At which pressure does the mean nearest-neighbour distance of Al2CoAg (Heusler) come to 2.592 Å, within 0.003 Å? Calculations with PBEsol in VASP answer the question. The data set contains runs at 0, 2.5, 5, 7.5 and 10 GPa only.

We start at 0 GPa and obtain 2.598 Å. The current value is too high, and pressure usually brings the atoms closer together. The search therefore continues with 5 GPa, where it finds 2.571 Å.

The runs at 0 GPa and 5 GPa enclose the target. A run at 2.5 GPa, between the two, yields 2.584 Å. The search ends without a match. The target of 2.592 Å lies between the results for the neighbouring settings 0 GPa and 2.5 GPa, yet both miss the tolerance. Of the two, 0 GPa comes closest with 2.598 Å. Linear interpolation puts the target at roughly 1.1 GPa.